Finding the thickness of a film with (10-10) faces that gives AlN (wurtzite) the wanted band gap

Task: find the thickness of a film with (10-10) faces at which the band gap of AlN (wurtzite) reaches 2.78 eV, within 0.01 eV. We answer this with PBEsol calculations in Quantum ESPRESSO 7.5. You can run the calculation at 8.1, 10.8, 13.5 and 16.2 Å, but at no other setting.

The search starts at 13.5 Å, with a result of 2.75 eV.

This is too low. One run does not show which way to go. So we make a second run at 16.2 Å. It gives 2.78 eV.

This is within the tolerance, so the search ends.